### Target volume per atom for Ge (P4_32_12): search over the share of Ge replaced by Si

The volume per atom of Ge (P4_32_12) is to be brought to 18.4 Å³, within 0.1 Å³, by choice of the share of Ge replaced by Si. Runs at several settings are calculated with PBEsol in the unnamed code. Only the settings 0, 33.3, 50, 75 and 100 % can be used for the runs.

A starting run at 50 % yields 19.0 Å³.

This is too high, and with one run it is not yet known which way to go. A second run is made at 100 %, giving 17.8 Å³.

The linear estimate from the last two runs is about 75 %. At 75 %, the closest setting available, 18.4 Å³ is obtained.

The target of 18.4 Å³ is reached within the tolerance. No further settings were tried.